For MgO (rock salt), the electron affinity is to reach 1.11 eV, within 0.01 eV. The thickness of a film with (001) faces needed for this is found with r2SCAN calculations in VASP. Runs are available only at 6.2, 8.3, 10.4 and 12.5 Å.

The first setting is 10.4 Å. It gives 1.15 eV.

This is above the target. A second run, at 6.2 Å, is needed to find the direction. It gives 1.30 eV.

This step went in the wrong direction. A run on the other side, at 12.5 Å, gives 1.12 eV.

This is within the tolerance. The search ends here.